# Which of the crystals of three elements has the wanted shear modulus?

Among 14 crystals of three elements, I look for one with a shear modulus of 100.35 GPa, allowing 4.00 GPa either way. Each candidate is calculated separately with PET-OMat-S in UPET 0.3.1.

For each candidate, the volume per atom is known from earlier calculations and is given here.

```json
[
  {"candidate": "HfTiTe2", "structure": "P-62m", "volume per atom (Å³)": 22.646},
  {"candidate": "Al3Cu2Rh", "structure": "P4/mmm", "volume per atom (Å³)": 13.379},
  {"candidate": "Co4GeSn", "structure": "Pmc2_1", "volume per atom (Å³)": 12.713},
  {"candidate": "TaNb4C5", "structure": "C2/m", "volume per atom (Å³)": 11.392},
  {"candidate": "Zn2SeS", "structure": "P3m1", "volume per atom (Å³)": 21.901},
  {"candidate": "Si4Ge5Sn", "structure": "Cm", "volume per atom (Å³)": 23.375},
  {"candidate": "LaPd2Ge3", "structure": "P6/mmm", "volume per atom (Å³)": 19.368},
  {"candidate": "DyFePd4", "structure": "P-6m2", "volume per atom (Å³)": 17.697},
  {"candidate": "IrGeP", "structure": "Pmn2_1", "volume per atom (Å³)": 16.252},
  {"candidate": "Ni4PdPt2", "structure": "R3m", "volume per atom (Å³)": 13.110},
  {"candidate": "Mg6Te5Se", "structure": "C2/m", "volume per atom (Å³)": 25.708},
  {"candidate": "Ti2NbAl8", "structure": "Cm", "volume per atom (Å³)": 16.097},
  {"candidate": "Sc2GaN3", "structure": "I4/mmm", "volume per atom (Å³)": 11.072},
  {"candidate": "RbLiSe", "structure": "P4/nmm", "volume per atom (Å³)": 27.236}
]
```

For crystals of three elements, earlier results suggest that the shear modulus is mostly lower where the volume per atom is larger. I let this guide the search.

1. For Si4Ge5Sn, the first crystal I calculate, the result is 44.26 GPa.
2. Too low, so the next candidate should have a smaller volume per atom. I pick IrGeP, with 16.252 Å³, which gives 100.29 GPa.

This candidate is the one I wanted, found after two runs.